**Which of the crystals of three elements has the wanted minimum direct gap**

The question: which of 11 crystals of three elements has a minimum direct gap of 3.99 eV, within 0.10 eV? The minimum direct gap is calculated with HSEsol in VASP 6.6.1, for one candidate at a time. Structural relaxation was done first, with r2SCAN, not with the method used for the values here.

We start from the mean atomic mass, which is known for all candidates:

| candidate | mean atomic mass (u) |
|---|---|
| Cu2GeS3 (Cc) | 49 |
| SiGeO4 (P2_1/c) | 27 |
| GaInP2 (P-4m2) | 62 |
| B2PN (P3m1) | 17 |
| GaIn2Sb3 (Imm2) | 111 |
| SrTiO3 (I4/m) | 37 |
| BaTiO3 (I4/m) | 47 |
| Cd5Se2S3 (R3m) | 82 |
| Zr3TiO8 (Amm2) | 37 |
| Hf2N2O (P2_1/m) | 80 |
| Ta3VO10 (Amm2) | 54 |

We use a rule from earlier results for crystals of three elements. A higher mean atomic mass usually comes with a smaller minimum direct gap. This guides the choice.

Start with SrTiO3. The calculated minimum direct gap is 4.44 eV. This is above the target. Next comes BaTiO3, whose mean atomic mass is higher: 47 u. It gives 3.99 eV. That matches 3.99 eV. The search ends after two runs.